Using CP2K 2026.2 and PBEsol, we look for the strain along [010] under uniaxial stress at which the calculated effective hole mass of Al2O3 (C2/m) equals 5.238 mₑ, allowing a deviation of 0.070 mₑ. All calculations start from structures that were relaxed with PBE in a previous step. For this task, the runs have been set up at 0, +1.5, +3 and +4.5 % and at no other settings.

The first calculation, at +4.5 %, yields 5.939 mₑ.

Since the first run already sat at an end of the range and came out too high, the search can only move the other way. +1.5 % gives 4.764 mₑ.

If we draw a straight line through the two most recent results, it meets the target near +2.7 %. We therefore run at +3 %, the closest setting we can use, and get 5.233 mₑ.

This result is within the tolerance, which completes the search.

The following table gathers the runs just described, keeping the order in which they were done.

| strain (%) | hole mass (mₑ) |
|---|---|
| 4.5 | 5.939 |
| 1.5 | 4.764 |
| 3 | 5.233 |